Finding the biaxial strain in the (0001) plane that gives LiNbS3 (R3c) the wanted mean nearest-neighbour distance

I searched for the biaxial strain in the (0001) plane that gave LiNbS3 (R3c) a mean nearest-neighbour distance of 2.3274 Å within 0.0010 Å, calculating each setting with r2SCAN+D3(BJ)-ATM in the unnamed code. Only the settings -4.5, -3, -1.5 and 0 % were available for runs, so I could not check anything in between.

The starting point was -1.5 %, and the run there gave 2.3363 Å. With the result too high, I used the fact that stretching a crystal usually moves its atoms apart to pick the side of the next step. -4.5 % gave 2.3201 Å. Drawing a straight line through the last two results put the target at roughly -3.1 %, so I ran the closest available setting, -3 %. It gave 2.3281 Å. That was within the tolerance of the target, so the search stopped there.